# The mean nearest-neighbour distance of PtSeS (single layer) as a function of biaxial strain in its plane

Using PBEsol in CP2K, we search for the biaxial strain in its plane that gives PtSeS (single layer) a mean nearest-neighbour distance of 2.426 Å, within 0.001 Å. Calculations were possible only at 0, +1, +2 and +3 %.

Starting with 0 %, we get 2.419 Å. The value so far is too low. Since stretching a crystal usually moves its atoms apart, the next setting should lie on the side that corrects this, so we try +1 %, which gives 2.426 Å. Since the result now agrees with the target within the tolerance, no further runs are needed.